Which of 12 crystals of space group Pnma has a formation energy of −0.6160 eV/atom, within 0.1000 eV/atom? To answer this, we calculate the formation energy with SevenNet-0+D3(BJ) in SevenNet, one candidate at a time.

For each candidate, the volume per atom is known from earlier calculations:

| candidate | volume per atom (Å³) |
|---|---|
| Mg2SiO4 | 10.39 |
| MgSiO3 | 8.13 |
| CsPbBr3 | 37.56 |
| LaInO3 | 14.20 |
| Sb2Te3 | 31.59 |
| CaF2 | 12.48 |
| TaAsO5 | 16.07 |
| BaO2 | 17.10 |
| CO2 | 13.78 |
| H3OF | 8.04 |
| SbSI | 28.94 |
| BiSI | 29.85 |

In earlier results for crystals of space group Pnma, the volume per atom and the formation energy have mostly risen together, so that a larger volume per atom usually means a higher formation energy. We follow this pattern when choosing the next candidate.

First we calculate H3OF and obtain −1.3938 eV/atom. As the value falls short of the target, a crystal with a larger volume per atom is chosen next. This is LaInO3, at 14.20 Å³, and the result is −2.6422 eV/atom. LaInO3 does not behave as the rule of thumb predicts, since its result moved away from the target. So other factors besides the volume per atom play a part, and the search continues. As the value falls short of the target, a crystal with a larger volume per atom is chosen next. This is Sb2Te3, at 31.59 Å³, and the result is −0.0985 eV/atom. A linear estimate from the two most recent results suggests a volume per atom of roughly 28.05 Å³. The closest candidate left is SbSI, at 28.94 Å³, which yields −0.5603 eV/atom. With this result the search ends: this crystal is the one that was looked for.